### Volume per atom across crystals of two elements: locating a wanted value

Our target is a volume per atom of 18.90 Å³, with a tolerance of 0.40 Å³, somewhere among 8 crystals of two elements. We calculate the candidates one by one with PBE+D4 in VASP 6.6.1.

The table below lists the mean atomic mass of each candidate, which is already known.

\begin{tabular}{lrr}
\hline
candidate & structure & mean atomic mass (u) \\
\hline
NaI & rock salt & 75 \\
Ni2Si & Pnma & 48 \\
BN & Fmm2 & 12 \\
MnSb & NiAs type & 88 \\
AlFe & CsCl type & 41 \\
NaB & rock salt & 17 \\
W3Bi & Cu3Au type & 190 \\
TmS & rock salt & 100 \\
\hline
\end{tabular}

In earlier results for crystals of two elements, the volume per atom has mostly been larger where the mean atomic mass is higher, so the mean atomic mass serves as a guide for picking candidates.

1. First up is TmS, with a result of 20.85 Å³.
2. Too high, so we choose a lower mean atomic mass. The next candidate is MnSb (88 u), which gives 19.13 Å³.

This crystal therefore meets the target of 18.90 Å³, and the search is complete after two runs.